Our question concerns Si11C (Pm): what biaxial strain in the (001) plane brings its strain normal to the plane to -0.58 %, give or take 0.06 %? To find out, we run Tersoff calculations in LAMMPS 22 Jul 2025. The set of possible settings is fixed: runs can be made at -1, -0.5, +0.5 and +1 %, but not at any other value.

Our first run is at +0.5 %, and it comes out at -0.27 %. Our current result is too high, and we know that a crystal that is stretched in a plane usually gets thinner across it. This tells us which side of the range to search, and the next run, with +1 %, gives -0.54 %. The result is within the accepted tolerance, so we can stop.